Searching crystals that contain chlorine for a given mean nearest-neighbour distance

Among 11 crystals that contain chlorine, we seek a mean nearest-neighbour distance of 2.6947 Å, allowing a deviation of 0.0300 Å. Calculations with PBE+D3 in CP2K proceed one candidate at a time. For every candidate the mean atomic mass is already known. The table gives it.

| candidate | structure | mean atomic mass (u) |
|---|---|---|
| MgZnCl4 | Cmmm | 38.58 |
| Cs2BaPbCl6 | P4/mmm | 82.30 |
| InCuCl4 | C2/m | 53.36 |
| BiCl3 | P-31m | 78.83 |
| Cs2GeSnCl6 | P4/mmm | 66.99 |
| CsRb3Br2Cl2 | I4/mmm | 77.50 |
| NaAgCl2 | R-3m | 50.44 |
| InAgCl4 | C2/m | 60.75 |
| CaCdCl4 | C2/m | 49.05 |
| InAuCl4 | C2/m | 75.60 |
| RbCl | rock salt | 60.46 |

The choice of candidates draws on earlier results for crystals that contain chlorine: within this group, a larger mean nearest-neighbour distance mostly accompanies a higher mean atomic mass.

1. The first candidate is MgZnCl4, and its mean nearest-neighbour distance comes out as 2.4736 Å.
2. Too low a value calls for a higher mean atomic mass. With 50.44 u, NaAgCl2 fits, and its calculation yields 2.7997 Å.
3. A linear estimate from the last two results places the target near a mean atomic mass of 46.62 u. We take CaCdCl4, the closest of those left at 49.05 u, and obtain 2.6912 Å.

Here the result agrees with the target of 2.6947 Å, which identifies this crystal as the one sought.